Nb2AlC (P6_3/mmc): finding the pressure that gives a chosen density

This section determines the pressure at which Nb2AlC (P6_3/mmc) attains a density of 6.515 g/cm³, with a tolerance of 0.010 g/cm³. All runs use PBE in VASP 6.6.1. Only the settings 0, 2, 4 and 6 GPa can be computed.

The search starts at 0 GPa, where the value is 6.373 g/cm³. At this stage the value is too low. Because pressure raises the density, the search moves to 2 GPa. The result is 6.445 g/cm³. A straight line through the last two runs reaches the target at about 3.9 GPa. The nearest available setting is 4 GPa, and it gives 6.514 g/cm³. The result falls within the tolerance around the target. The search is complete after three runs.